### Matching a required defect formation energy within point defects in crystals that contain arsenic

Which of 11 point defects in crystals that contain arsenic has a defect formation energy of 0.71 eV, within 0.07 eV? The defect formation energy is calculated with SevenNet-0 in SevenNet 0.13.0 for one candidate at a time.

Earlier calculations give the outward shift of the neighbours of each candidate, listed in the following table.

```
candidate  crystal structure                                             defect  mean outward shift of neighbours (Å)
Ca2AsH                P4/mmm                        H vacancy, cell of 31 atoms                                 0.150
Ga6SbAs5                P31m         As vacancy (site 1 of 2), cell of 35 atoms                                -0.388
GaIn4As5                 R3m  Ga-on-In antisite (site 1 of 4), cell of 30 atoms                                -0.138
RuAs2                   Pnnm                       As vacancy, cell of 23 atoms                                 0.132
Ga3SbAsP                P3m1                        P vacancy, cell of 23 atoms                                -0.446
AlGa5As6                P3m1  Ga-on-As antisite (site 2 of 6), cell of 36 atoms                                 0.020
Sr2AsH                P4/mmm                        H vacancy, cell of 31 atoms                                 0.125
Al5SbAs3P                R3m  Sb-on-As antisite (site 2 of 3), cell of 70 atoms                                 0.154
In4SbAs2P                R3m                        P vacancy, cell of 31 atoms                                -0.408
Al5As2P3                 R3m          P vacancy (site 3 of 3), cell of 29 atoms                                -0.321
GaAlAs2                 P3m1         Al vacancy (site 2 of 3), cell of 35 atoms                                -0.251
```

Within point defects in crystals that contain arsenic, earlier results link a larger outward shift of the neighbours to a smaller value of defect formation energy in most cases. The candidates are chosen accordingly.

The calculation for the Ga-on-As antisite in AlGa5As6, taken first, yields 1.40 eV. To bring the value down, the next candidate is the Sb-on-As antisite in Al5SbAs3P, with a larger outward shift of the neighbours of 0.154 Å. Its result is 0.75 eV. This crystal matches the target 0.71 eV, so the search stops here after two runs.